# Matching a specified minimum direct gap among crystals that contain arsenic

The question is which of 14 crystals that contain arsenic has a minimum direct gap equal to 3.4 eV to within 0.1 eV. Candidates are calculated one after another with r2SCAN, using GPAW. Earlier calculations give the following values of mean nearest-neighbour distance for the candidates.

| candidate | mean nearest-neighbour distance (Å) |
|---|---|
| Ga4Sb2AsP (Pm) | 2.4647 |
| Ga5InAs3P3 (Cm) | 2.4154 |
| ZnBiAsSe (R3m) | 2.5462 |
| AlB2AsP2 (P3m1) | 2.0746 |
| Al2AsP (R3m) | 2.3963 |
| As2O3 (P-3m1) | 2.0880 |
| AlGa2AsP2 (I-4m2) | 2.3919 |
| NaAsCO (R3m) | 1.7630 |
| Al3As2P (Imm2) | 2.4046 |
| Li2AsPS6 (Cm) | 2.1720 |
| AlIn2As3 (P3m1) | 2.5442 |
| AlGaIn2As4 (Pmm2) | 2.5157 |
| LiCdAs (half-Heusler) | 2.7191 |
| Ca3AsBr3 (Pm-3m) | 2.9639 |

Among crystals that contain arsenic, a larger mean nearest-neighbour distance has mostly gone with a smaller minimum direct gap in earlier results. The next candidate is chosen on this basis.

For Ga4Sb2AsP, the first crystal calculated, the minimum direct gap comes out as 0.6 eV. Below target. Selecting a smaller mean nearest-neighbour distance: NaAsCO, mean nearest-neighbour distance 1.7630 Å, result 3.4 eV. This is the crystal that was looked for. No further candidates are examined.